The goal is the strain along [110] under uniaxial stress at which LaLuAl2O6 (I-42m) has a band gap of 3.84 eV, to within 0.01 eV. Each run uses PBE in the unnamed code. Calculations can be done for -2, -1, 0, +1 and +2 % and for no other setting.

A first calculation at −2 % gives 3.79 eV. The result is too low, and the first run sat at the edge of the range. So only one direction is left. Running −1 % gives 3.84 eV. Close enough to the target of 3.84 eV. The search ends after two runs.